This search looks for the share of In replaced by Ga at which the Poisson's ratio of InP (zinc blende) equals 0.266, with a tolerance of 0.002. The calculations are done with PBE in VASP 6.6.1. Only the settings 0, 25, 50, 75 and 100 % can be computed.

Run one is made at 50 % and gives 0.255. A second point is needed, as the first is too low and says nothing about the trend. At 100 % the value is 0.227. By a linear estimate from the two most recent runs, the target lies at about 30 %. At 25 %, the nearest available setting, the result is 0.267. With the target at 0.266, the result falls within the tolerance. The search therefore stops.